The question is which of 10 films that contain aluminium has an ionisation energy of 6.375 eV, to within 0.040 eV. Candidates are calculated one after the other with PBEsol in GPAW 26.7.0. Earlier calculations give the band gap of each candidate. The values are listed below.

| candidate | crystal structure | film | band gap (eV) |
|---|---|---|---|
| AlIn4As2P3(010) | Cm | 8.3 Å | 1.208 |
| SrAlGaSe4(100) | P4/nbm | 15.3 Å | 1.917 |
| Al2CS(11-20) | P3m1 | 3.4 Å | 1.816 |
| AlB2N3(010) | Cc | 4.0 Å | 2.501 |
| Al2SbAs(11-20) | R3m | 10.5 Å | 0.430 |
| AlIn2Sb2P(010) | Imm2 | 4.4 Å | 0.590 |
| AlBN2(11-20) | P3m1 | 7.1 Å | 2.492 |
| Al2GaInSb4(010) | Cm | 4.4 Å | 1.190 |
| Al4AsP3(010) | Cm | 9.8 Å | 0.838 |
| Al2O3(010) | Pbcn | 7.2 Å | 2.417 |

For films that contain aluminium, those with a larger band gap have mostly shown a higher ionisation energy in earlier results. The choice of the next candidate follows this pattern. The first candidate is Al4AsP3(010). Its ionisation energy comes out as 5.617 eV. Too low a value calls for a larger band gap. The candidate SrAlGaSe4(100), with 1.917 eV, is calculated next and gives 6.043 eV. Since the result is too low, a candidate with a larger band gap is chosen. Al2O3(010) has a band gap of 2.417 eV and gives 6.383 eV. With this result the sought crystal is found. The search is complete.